Which of the 10 crystals of space group P3m1 reaches a band gap of 0.92 eV, within 0.10 eV? To answer this, r2SCAN calculations in Quantum ESPRESSO are run for one candidate at a time. Relaxation of the crystal structures had been done beforehand with PBE. Each candidate's mean atomic mass, known beforehand, appears in the table below.

| candidate | mean atomic mass (u) |
|---|---|
| ZrTi3O8 | 30.2 |
| MnCoNi | 57.5 |
| CoCuPt | 105.9 |
| MgHgS2 | 72.3 |
| TiSiC2 | 25.0 |
| TiCoNiSi6 | 37.1 |
| YAlO3 | 32.8 |
| MnCoPd | 73.4 |
| ZnHgS2 | 82.5 |
| HfTiNbN3 | 60.2 |

Earlier results for crystals of space group P3m1 show that those with a higher mean atomic mass mostly have a smaller band gap, and this guides the choice. A first calculation, for CoCuPt, yields a band gap of 0.00 eV. Too low. Next comes ZnHgS2, whose mean atomic mass is lower, at 82.5 u, and its result is 0.62 eV. The last two results, joined by a straight line, point to a mean atomic mass near 71.2 u. Next is MgHgS2, whose mean atomic mass of 72.3 u is closest, and it gives 0.97 eV. That value lies close enough to 0.92 eV, and this crystal ends the search after three runs.